Using SIESTA 5.4.2 at the LDA level, we search for the pressure at which the effective electron mass of SrHfAl2O6 (R32) equals 0.752 mₑ within 0.008 mₑ. The crystal structures entering these calculations had been optimized with r2SCAN. The set of settings at which runs were possible comprises 0, 4, 8 and 16 GPa and no others.

A first calculation is made at 0 GPa, giving 0.728 mₑ. A result that is too low at the outermost setting leaves only one direction open. The subsequent run therefore used 8 GPa, for which the value was 0.788 mₑ.

From a linear estimate through the last two points, the target is expected near 3.2 GPa. We therefore run at 4 GPa, the closest available setting, and obtain 0.757 mₑ. The result agrees with the target of 0.752 mₑ within the tolerance, which concludes the search.